Setting the pressure to match a wanted lattice parameter a for LuTaO4 (P-4m2)

Goal of this workflow: a lattice parameter a of 3.5132 Å (within 0.0030 Å) for LuTaO4 (P-4m2), reached by adjusting the pressure. Each run is a PBE calculation in CP2K 2026.2. Only the following settings are available for runs: 0, 5, 10 and 15 GPa.

Our first setting is 5 GPa, which gives 3.5334 Å. So far the value is too high, and pressure usually shortens the lattice parameters. That points to 15 GPa as the next setting, and it gives 3.4931 Å. The last two results, joined by a straight line, point to about 10.0 GPa. Running at the nearest available setting, 10 GPa, gives 3.5125 Å. This meets the target within the tolerance. The search took three runs in total.